# Pressure as a handle on the volume per atom of Al2GaAs2P (P3m1)

We look for the pressure at which Al2GaAs2P (P3m1) has a volume per atom of 22.112 Å³, within 0.080 Å³, using PBEsol in SIESTA. The set of possible settings is limited to 0, 1.5, 3, 4.5 and 6 GPa.

Our first run is at 0 GPa. It yields 22.270 Å³.

The value so far is too high. Since pressure lowers the volume per atom, the next run uses 1.5 GPa, which gives 21.848 Å³.

Between 0 GPa and 1.5 GPa the result crosses the target of 22.112 Å³, yet neither setting is close enough. The best we can offer is 0 GPa, which gives 22.270 Å³. Interpolating linearly between the two gives an estimate of about 0.6 GPa.